The aim is to determine the biaxial strain in the (0001) plane at which the minimum direct gap of Al2SeS (R3m) reaches 2.116 eV to within 0.030 eV. The question is addressed through calculations with PBE+D3(BJ) in VASP 6.6.1. Runs were possible at -1.2, 0, +1.2 and +2.4 % only, and the discussion below is confined to these settings.

A first run is made at -1.2 %, yielding 2.457 eV. With the initial run placed at the end of the range and its result lying above the target, every remaining candidate setting lies on a single side. Of these, +1.2 % is taken next, and it gives 2.131 eV. The result agrees with the target of 2.116 eV to within the tolerance, so no further runs are required.